## Tuning the band gap of ZnTe (zinc blende) by varying the shear strain between [110] and [001]

In this example, the shear strain between [110] and [001] is sought at which the band gap of ZnTe (zinc blende) reaches 1.71 eV, within 0.01 eV. The question is answered by calculations with DD-PBE0 in VASP. The crystal structures used here had been relaxed beforehand with a different method, HSE06. The choice of settings is limited, since a run can be set up only at 0, +1.12, +2.25 and +3.38 %.

First, the calculation is run at 0 %, giving 1.83 eV. A value that is too high was found at the first setting, which lies at the edge of the available range. All remaining candidates are on one side of it. +1.12 % is therefore chosen, and the result is 1.79 eV. By a linear estimate through the last two points, about +3.4 % would be needed. The run is therefore made at +3.38 %, the nearest available setting, and gives 1.71 eV. The target is therefore met within the tolerance, and the search ends here after three runs.

The table below summarises the runs described above, listed in the order in which they were performed.

```
strain (%)  band gap (eV)
0                    1.83
1.12                 1.79
3.38                 1.71
```